Finding the biaxial strain in its plane that gives SnSeS (single layer) a chosen electron affinity

In this search, the setting that changes is the biaxial strain in its plane, and the goal is an electron affinity of 5.59 eV for SnSeS (single layer), within 0.01 eV. All runs use LDA in VASP. The calculations can only be carried out at a fixed set of settings, namely 0, +0.75, +1.5 and +3 %.

A first calculation at 0 % yields 5.52 eV.

The first run already used a setting at one end of the available range, and its result came out too low. That leaves only settings on one side to try, so the next run uses +1.5 %. It gives 5.59 eV. With this, the target of 5.59 eV is met within the tolerance, and no further runs are needed.